At what isotropic strain does the width of the top valence band of BP (zinc blende) reach 6.0 eV, to within 0.1 eV? This is answered with a series of PBE calculations in the unnamed plane-wave code. The permitted settings are fixed at -3, -1, -0.5, 0, +0.5 and +2.5 %, and no other values can be requested.

A first calculation at +0.5 % returns 5.3 eV. This is too low, and one run does not show which way to go, so a second run is made at +2.5 %. It gives 5.0 eV. Drawing a straight line through the two most recent points suggests about -4.17 %. The closest setting that can be used is -3 %, yielding 6.0 eV. This meets the target of 6.0 eV within the tolerance, which concludes the search.